Our target is a mean nearest-neighbour distance of 2.6549 Å for GaSb (zinc blende), within 0.0008 Å. We vary the shear strain between [001] and [110] and calculate each setting with PBEsol in SIESTA 5.4.2. We treat the settings as a discrete list: 0, +1.2, +2.4 and +3.6 %. A run at any value outside this list is not possible.

A first calculation at 0 % gives 2.6657 Å. Our first choice is the setting at one end of the range, and the result is too high. Only one side is left to search. We continue with +2.4 %, which gives 2.6551 Å. This is within the tolerance, so the search stops here.